### Tuning the band gap of HfSeS (P3m1) by shear strain between [1-100] and [11-20]

The aim is to find the shear strain between [1-100] and [11-20] at which HfSeS (P3m1) has a band gap of 1.014 eV to within 0.010 eV. Each run is an LAK calculation in VASP 6.6.1. The calculations start from structures that had already been relaxed with PBE+D3(BJ). No settings other than 0, +1.5, +3 and +4.5 % can be run.

We start at 0 % and obtain 1.090 eV.

Too high a value from the first run, made at the outermost setting, leaves one side to search. Running +3 % next yields 0.929 eV.

A straight line through the last two results puts the target near +1.4 %. We run the nearest available setting, +1.5 %, and get 1.011 eV.

With the result this close to 1.014 eV, within the tolerance, no further runs are needed. The search took three runs.